Screening crystals that contain aluminium for a target minimum direct gap

Goal: a minimum direct gap of 3.1 eV, within 0.1 eV, among 16 crystals that contain aluminium. Candidates are run singly with WC in PySCF 2.15.1. Structural relaxation was done separately, with PBEsol, before these runs.

Mean atomic mass is already known for each candidate:

```
candidate    structure  mean atomic mass (u)
Al2SbP             R3m                  51.7
AlSb          wurtzite                  74.4
AlN          rock salt                  20.5
Al3GaSb4            Pm                  79.7
AlP        zinc blende                  29.0
LaAlO3            R-3c                  42.8
AlInAsP           P3m1                  61.9
LuAlO3            P3m1                  50.0
Al2SbAs          P-4m2                  62.7
AlInAs2          P-4m2                  72.9
AlCuTe2          I-42d                  86.4
AlGa7N8          P-4m2                  39.2
YAl2GaN4         P-42m                  33.6
GaAlP2           P-4m2                  39.7
Al2AsP             R3m                  40.0
AlIn3N4          P-43m                  53.4
```

Among crystals that contain aluminium, a higher mean atomic mass has mostly gone with a smaller minimum direct gap in earlier results. The search uses this to choose candidates.

First run: Al2SbP, giving 0.3 eV.

The value is too low. AlN, whose mean atomic mass is lower at 20.5 u, gives 5.5 eV.

The last two results, joined by a straight line, point to a mean atomic mass of about 34.9 u. Next is YAl2GaN4 (33.6 u): 2.5 eV.

Estimating linearly, the target corresponds to a mean atomic mass of about 31.0 u. AlP, at 29.0 u, is run next and gives 3.2 eV.

The target is met within the tolerance, and this crystal ends the search.